What share of Si replaced by Ge brings the volume per atom of SiO2 (rutile) to a target value

The question is at which share of Si replaced by Ge the volume per atom of SiO2 (rutile) reaches 8.87 Å³, within 0.05 Å³. I answered it with calculations using rigid-ion Morse in LAMMPS. Runs were only possible at 0, 25, 50, 75 and 100 %, so the answer is limited to those points.

The first run, at 100 %, gives 9.40 Å³.

With the first run at the end of the range already too high, the search could only move one way. Running 50 % gave 8.89 Å³. That matches 8.87 Å³ within tolerance, so the search is done.